**Search among crystals of three elements for a target minimum optical phonon frequency**

Aim of this series: pick out, from 9 crystals of three elements, a crystal with a minimum optical phonon frequency of 39 cm⁻¹ within 3 cm⁻¹, calculating one candidate at a time with PBEsol in the unnamed code.

The table below records the volume per atom of the candidates, taken from earlier calculations.

| candidate | structure | volume per atom (Å³) |
|---|---|---|
| PdPtI4 | Pc | 31.3 |
| Ga3AlAs4 | P-43m | 22.7 |
| LuGaO3 | R-3 | 11.5 |
| CsCaF3 | cubic perovskite | 18.1 |
| La2SiGe | Amm2 | 25.4 |
| Ti2CuAg | P4/mmm | 15.0 |
| AgSnBi | R-3m | 28.0 |
| Ti5Al4Cu | P4/mmm | 15.4 |
| In3NiAg | P3m1 | 19.5 |

Among crystals of three elements, a larger volume per atom had mostly gone with a lower minimum optical phonon frequency in earlier results. The search was steered by this. A first calculation on La2SiGe gave a minimum optical phonon frequency of 106 cm⁻¹. To bring the value down toward the target, a larger volume per atom was tried: PdPtI4, at 31.3 Å³, which gave 32 cm⁻¹. Too low, so a crystal with a smaller volume per atom was taken next: AgSnBi (volume per atom 28.0 Å³). It gave 37 cm⁻¹. That matched the target of 39 cm⁻¹ within the tolerance, and the search among crystals stopped here.